Which strain along [1-100] under uniaxial stress gives AlGa2BAs4 (P3m1) the wanted mean nearest-neighbour distance

To find the strain along [1-100] under uniaxial stress at which AlGa2BAs4 (P3m1) has a mean nearest-neighbour distance of 2.3096 Å (within 0.0010 Å), I ran PET-OMAD-S calculations in UPET 0.3.1. We can run the calculations at -4.5, -3, -1.5 and 0 % and at no other setting.

Starting at -4.5 %, the result is 2.2814 Å.

So far the value is too low. The next setting follows from the fact that stretching a crystal usually moves its atoms apart, which points to -3 %. Its result is 2.2895 Å.

Linearly, the last two runs point to about +0.7 %. The nearest setting is 0 %, and the calculation there gives 2.3093 Å.

This is close enough to 2.3096 Å, and the search ends after three runs.